### Worked example: choosing among crystals of space group Cm by formation energy

The task is to pick from 13 crystals of space group Cm the one whose formation energy comes within 0.040 eV/atom of -0.195 eV/atom. Calculations with PBEsol in Quantum ESPRESSO are run for one candidate at a time. The mean nearest-neighbour distance of every candidate is already known from earlier calculations, and the values are collected in the following table.

| candidate | mean nearest-neighbour distance (Å) |
|---|---|
| Hg2SeS | 2.58 |
| Ga4InSb5 | 2.66 |
| Zn4Te3S | 2.48 |
| Sc3Ga2InN6 | 2.16 |
| AlInAuAs3 | 2.49 |
| YScN2 | 2.28 |
| HfWN2 | 2.19 |
| ZrTa3Nb2N3 | 2.14 |
| In6SbAs3P2 | 2.60 |
| ScAl2B5N8 | 1.65 |
| Tl3Cu5O4 | 1.96 |
| Al4SbAs2P | 2.44 |
| GaInB2N4 | 1.70 |

Earlier results give a useful hint here. For crystals of space group Cm, a larger mean nearest-neighbour distance mostly goes together with a higher formation energy, so we can use the mean nearest-neighbour distance of each candidate to guide the choice.

First we calculate HfWN2 and obtain a formation energy of -1.009 eV/atom.

The value lies below the target, so the next candidate should have a larger mean nearest-neighbour distance. We take In6SbAs3P2, with 2.60 Å, and obtain -0.162 eV/atom.

With this result the search ends, since the crystal matches the target of -0.195 eV/atom.